# BeS (zinc blende): setting the density by adjusting the share of Be replaced by Cu

The aim was a density of 3.71 g/cm³ for BeS (zinc blende), within 0.10 g/cm³, by adjusting the share of Be replaced by Cu. All runs were MACE-MPA-0 calculations in MACE. The calculations can only be run at 0, 25, 50, 75 and 100 %.

To begin with I did a run at 0 % and got 2.38 g/cm³. The opening run took the setting at one limit of the range and fell short. Every remaining candidate therefore lay on one side, and 50 % came next, giving 3.48 g/cm³.

That step went the right way but not far enough, so I went further, to 75 %, which gave 3.97 g/cm³. So the search ends without a match. The target, 3.71 g/cm³, falls between the results for the neighbouring settings 50 % and 75 %, and neither is within the tolerance. The closest result is 3.48 g/cm³, for 50 %. On a straight line between the two, the target would be met at about 62 %.